For ZnAlInTe2S2 (C2), we search for the biaxial strain in the (100) plane that brings the strain normal to the plane to 1.728 %. A result within 0.200 % counts as a match. The method is r2SCAN, and the program is VASP. The runs are limited to -1.6, -0.8, +0.8 and +1.6 %.

The first result, at +1.6 %, is -1.646 %. It is known that a crystal that is stretched in a plane usually gets thinner across it. The current value is too low, so the next setting was +0.8 %. This run gave -0.821 %. Fitting a straight line to the last two runs, we expect the target at about -1.67 %. We run at -1.6 %, as close as we can get. The result is 1.588 %. This is within the tolerance of the target, so the search ends.

Table of all runs, in the order they were carried out:

```
strain (%)  normal strain (%)
1.6                    -1.646
0.8                    -0.821
-1.6                    1.588
```